At which strain along [0001] under uniaxial stress does the mean nearest-neighbour distance of LaRu3Si2 (P6/mmm) reach 2.5785 Å, within 0.0020 Å? Calculations with MACE-MPA-0 in MACE 0.3.16 are used to find out. The accessible settings are limited to -3, -1.5, 0, +1.5 and +3 %.

A first calculation at -1.5 % yields 2.5661 Å. So far the result is too low. It is known that stretching a crystal usually moves its atoms apart. The search therefore moves to 0 %, which gives 2.5717 Å. A linear estimate from the last two results puts the target near +1.8 %. The closest setting available, +1.5 %, gives 2.5774 Å. The search ends here, after three runs. The result is within the tolerance.